Crystals of space group P-42m: which one has the wanted Young's modulus

The question is which of 12 crystals of space group P-42m has a Young's modulus of 34.6 GPa, within 4.0 GPa. The Young's modulus is calculated with SevenNet-l3i5 in SevenNet, one candidate at a time. The following values of the mean nearest-neighbour distance were calculated earlier. There is one per candidate.

| candidate | mean nearest-neighbour distance (Å) |
|---|---|
| CdPtPb | 2.883 |
| YAl2GaN4 | 1.991 |
| Ga2InSbN4 | 2.053 |
| Zr2HfGeS8 | 2.475 |
| Si6SnPb | 2.482 |
| Si6SnC | 2.142 |
| Zn4TeSe2S | 2.456 |
| TaCuAg2Te4 | 2.661 |
| Zr2HfGeSe8 | 2.644 |
| ScAl2GaN4 | 1.951 |
| YAlGa2N4 | 1.994 |
| Sc3In5N8 | 2.133 |

Candidates are chosen with one trend in mind. In earlier results for crystals of space group P-42m, those with a larger mean nearest-neighbour distance mostly show a lower Young's modulus.

First, Si6SnPb is calculated. It gives 68.5 GPa. The result is above the target. The next candidate should have a larger mean nearest-neighbour distance. That is TaCuAg2Te4, at 2.661 Å, which gives 21.1 GPa. From a straight line through the last two results, the mean nearest-neighbour distance should be about 2.610 Å. Zr2HfGeSe8, with 2.644 Å, is the nearest one left. It gives 36.7 GPa. This crystal reaches 34.6 GPa within the tolerance. The search stops here.